Biaxial strain in the (0001) plane as a control parameter for the density of AlBSb2 (R3m)

The aim here is to find the biaxial strain in the (0001) plane at which the density of AlBSb2 (R3m) equals 4.874 g/cm³ to within 0.008 g/cm³. The calculations use r2SCAN as implemented in the unnamed plane-wave code. Calculations are available only at -1, -0.5, 0, +0.5 and +1 %.

The first run, at -1 %, gives 4.999 g/cm³.

It is known that stretching a crystal usually lowers its density. Given a result that is too high, the search continued with -0.5 %, which gave 4.959 g/cm³.

A straight line through the last two runs reaches the target at about +0.56 %. The nearest available setting is +0.5 %, which gives 4.880 g/cm³.

The result is close enough to 4.874 g/cm³ to lie within the tolerance, so the search stops here.

Every run mentioned above appears in the following table, ordered as the runs were carried out.

```json
[
  {"strain (%)": -1, "density (g/cm³)": 4.999},
  {"strain (%)": -0.5, "density (g/cm³)": 4.959},
  {"strain (%)": 0.5, "density (g/cm³)": 4.880}
]
```